Number of layers and the band gap of WSeS (P-3m1)

Calculations with HSE06@PBE in GPAW are used to locate the number of layers at which the band gap of WSeS (P-3m1) equals 1.31 eV to within 0.02 eV. Crystal structures were taken from earlier PBE+D3(BJ) relaxations. Runs are available only at 1, 2, 3 and 4 layers.

At 3 layers, the starting point, the result is 1.37 eV.

Too high, but one run gives no direction. A second run at 1 layer yields 2.37 eV.

The last step went the wrong way, so the next run is on the other side, at 4 layers. It gives 1.31 eV.

This meets the target of 1.31 eV within the allowed deviation. No further runs are needed.